Task: find which of 11 crystals that contain tantalum has a formation energy of -0.1753 eV/atom, within 0.0400 eV/atom. Formation energy calculated one candidate at a time with PET-MAD-S 1.6 in UPET. Volume per atom for each candidate, from earlier calculations:

\begin{tabular}{lrr}
\hline
candidate & structure & volume per atom (Å³) \\
\hline
TaGe & P6\_3/mmc & 21.592 \\
TaW & Cmm2 & 16.901 \\
ZrHfTa2Si4 & Pmmm & 16.787 \\
TiTa & CsCl type & 17.472 \\
TaNb6C7 & P-6m2 & 11.659 \\
TaRuN2 & P3m1 & 12.469 \\
Ta4As3P & C2 & 16.899 \\
Ta4CN & P312 & 13.552 \\
Ta2NbN3 & P-6m2 & 10.781 \\
HfTa2WC4 & R3m & 11.183 \\
Ta4Si3Ge & Pmmm & 16.052 \\
\hline
\end{tabular}

Earlier results for crystals that contain tantalum show that a larger volume per atom mostly goes with a higher formation energy. This guides the choice of candidates here. First candidate: TaW. Formation energy: -0.0420 eV/atom. Too high, so the search moves to a smaller volume per atom. Ta4Si3Ge, with 16.052 Å³, gives -0.1687 eV/atom. Ta4Si3Ge reaches -0.1687 eV/atom, which meets the target. Two runs in total.